### Finding the biaxial strain in the (0001) plane that sets the volume per atom of GeSb2Te4 (R-3m)

For GeSb2Te4 (R-3m), the biaxial strain in the (0001) plane is changed until the volume per atom is 29.8 Å³, within 0.1 Å³. All runs are done with PBEsol in CP2K 2026.2. Only the values -2.4, -1.2, 0, +1.2 and +2.4 % can be sampled in the calculations.

The starting point is +2.4 %. It gives 30.5 Å³.

The last value was too high. It is known that stretching a crystal usually gives it more volume. This points to 0 % as the next setting. The run gave 30.1 Å³.

The direction was right, but the step was too small. A run further on, at −2.4 %, gives 29.5 Å³.

The last two runs, joined by a straight line, point to about −1.2 %. At −1.2 %, the nearest available setting, the result is 29.8 Å³.

This result lies close enough to the target of 29.8 Å³. The search stops after four runs.